Among 9 crystals that contain sulfur, we want one whose band gap is 0.34 eV, within 0.02 eV. The band gap is calculated for each candidate in turn, with WC in GPAW. The geometries were taken as relaxed with r2SCAN, a different method from the one used for these results.

We already have the mean atomic mass for all candidates, as shown in the table.

| candidate | structure | mean atomic mass (u) |
|---|---|---|
| Cd3HgSe2S2 | P3m1 | 95 |
| MgCdHg2SeS3 | Pm | 89 |
| Cd2SeS | Pmn2_1 | 84 |
| Ba2Na2CS | P-6m2 | 61 |
| TiPbS3 | cubic perovskite | 70 |
| Zn2TeS | P3m1 | 73 |
| SnPbTeS | P4/mmm | 121 |
| HgSO4 | Pmn2_1 | 49 |
| Hg2Pb3S5 | C2/m | 118 |

Earlier work on crystals that contain sulfur gives a useful rule of thumb: higher mean atomic mass, mostly smaller band gap. That is what steers the next pick.

For the first candidate, SnPbTeS, the band gap is 0.00 eV. We fell short, so the next pick has a lower mean atomic mass. That is Cd3HgSe2S2, with 95 u, giving 0.15 eV. Linear estimate from the last two results: a mean atomic mass of about 62 u. Among the candidates left, Ba2Na2CS is closest (61 u) and gives 0.33 eV. This one is within tolerance: Ba2Na2CS comes out at 0.33 eV against a target of 0.34 eV, found in three runs.